The question is which of 14 crystals that contain arsenic reaches a maximum zone-centre phonon frequency without LO shift of 409 cm⁻¹, with a tolerance of 20 cm⁻¹. Candidates are calculated individually with SevenNet-l3i5 in SevenNet. For each candidate, the volume per atom from earlier calculations is given below.

| candidate | volume per atom (Å³) |
|---|---|
| GaIn2As3 (Imm2) | 27.645 |
| BaAlAsO3F2 (P-62c) | 14.599 |
| MgSnAs2 (R3m) | 28.549 |
| In3AsP2 (P3m1) | 27.452 |
| LaAs3O9 (C222_1) | 16.246 |
| AlGa2AsN4 (P-42m) | 12.169 |
| Al3GaSb2As2 (Pmm2) | 27.076 |
| GaInAsN (I2_12_12_1) | 19.045 |
| AlInAsP (R3m) | 24.721 |
| Ga4InAs5 (I-4m2) | 24.931 |
| Ga5AsP4 (Imm2) | 21.326 |
| Ga2In3Sb3As2 (R3m) | 31.425 |
| Al2Ga2InAs5 (Imm2) | 24.911 |
| Ga2In3As5 (Imm2) | 27.212 |

The candidates are crystals that contain arsenic. For such crystals that contain arsenic, earlier results link a larger volume per atom with a lower maximum zone-centre phonon frequency without LO shift in most cases. The choice relies on this link.

For the first candidate, In3AsP2, the maximum zone-centre phonon frequency without LO shift comes out as 327 cm⁻¹.

To bring the value up, Ga4InAs5 is calculated next, with a smaller volume per atom of 24.931 Å³. It yields 239 cm⁻¹.

The value for Ga4InAs5 went the wrong way, which shows that volume per atom does not fully determine the result. The search continues. Since the value is below the target, a crystal with a smaller volume per atom is chosen next. This is Ga5AsP4 (21.326 Å³), which gives 328 cm⁻¹.

On a linear estimate, the target corresponds to a volume per atom of about 18.045 Å³. Among the candidates not yet tried, GaInAsN is closest with 19.045 Å³. Its result is 400 cm⁻¹.

This crystal meets the target, which ends the search.